Finding the biaxial strain in the (001) plane at which CdTe (rock salt) reaches a chosen Fermi velocity

Calculations with PBE in SIESTA are used to find out which biaxial strain in the (001) plane brings the Fermi velocity of CdTe (rock salt) to 4.82 ×10⁵ m/s, to within 0.01 ×10⁵ m/s. No settings other than -0.5, 0, +0.5 and +1 % can be used in the calculations.

The search starts at +1 %, where the result is 4.73 ×10⁵ m/s. Since the first result was too low and it came from the setting at the very end of the range, the search had to move in the only direction left. This led to 0 %, which gave 4.84 ×10⁵ m/s. Since the target falls between the values at 0 % and +1 %, a run is made at +0.5 %, which lies in between. This gives 4.78 ×10⁵ m/s. In the end, no setting meets the tolerance. The target of 4.82 ×10⁵ m/s is bracketed by the neighbouring settings 0 % and +0.5 %, of which 0 % is closer, giving 4.84 ×10⁵ m/s. If the result changes linearly between them, the target would be reached at about +0.17 %.